The surface energy of BaTe (rock salt) is to be brought to 0.542 J/m², within 0.005 J/m², by adjusting the thickness of a film with (110) faces. Each run is a PBEsol calculation in VASP. Results can be obtained at 4.9, 9.8, 14.7 and 19.7 Å and at no other setting.

At 4.9 Å, the starting point, the result is 0.464 J/m². The search began at the end of the range. That first value was too low. So the remaining settings all lie on one side. Next comes 14.7 Å, which gives 0.554 J/m². The target lies between the results at 4.9 Å and 14.7 Å, so the next run is at 9.8 Å, between them. It gives 0.541 J/m². That result lies within the tolerance, and the search is complete.